## Which biaxial strain in the (0001) plane yields the wanted mean nearest-neighbour distance for Ti3Cu2P6TeO24 (R3)

At what biaxial strain in the (0001) plane does Ti3Cu2P6TeO24 (R3) have a mean nearest-neighbour distance of 1.6165 Å, within 0.0002 Å? PET-MAD-S 1.6+D3(BJ) runs in UPET 0.3.1 are used to find out. At -3, -1.5, 0, +1.5 and +3 % a run is possible, and at no other setting.

At 0 %, the first result is 1.6183 Å.

Because stretching a crystal usually moves its atoms apart, a value that is too high calls for a move toward −1.5 %. There the result is 1.6164 Å.

Here the search ends, since the result is within the tolerance.

For exactly 1.6165 Å, interpolation between runs gives about −1.42 %.